Setting the density of ScMn2BiO6 (R3) through the biaxial strain in the (0001) plane

The task is to find the biaxial strain in the (0001) plane at which ScMn2BiO6 (R3) has a density of 6.88 g/cm³, within 0.01 g/cm³. I use LDA+U calculations in VASP 6.6.1 for it. The available runs cover -2.4, -1.6, -0.8 and 0 %, with nothing in between.

My first run is at −0.8 %. It gives 6.83 g/cm³. So far the value comes out too low. I choose −2.4 % next because stretching a crystal usually lowers its density, and it gives 6.92 g/cm³. From the last two runs, a linear estimate gives about −1.69 %. The nearest available setting is −1.6 %, and there I get 6.87 g/cm³. That result is close enough to 6.88 g/cm³, and the search ends after three runs.